## Finding the strain along [001] under uniaxial stress at which LaRu4P12 (Im-3) reaches a target uniaxial stress

For LaRu4P12 (Im-3), we look for the strain along [001] under uniaxial stress that gives a uniaxial stress of 1.28 GPa within 0.30 GPa. Each run is a calculation with PBEsol in the unnamed code. The setup permits calculations at -1, -0.5, +0.5 and +1 %, and no other values can be chosen.

We begin at -1 % and obtain -2.59 GPa. It is known that more stretching needs more tensile stress. With the present value too low, the search therefore continues with +0.5 %, and the result is 1.26 GPa. The search ends here after two runs: +0.5 % gives 1.26 GPa, which meets the target.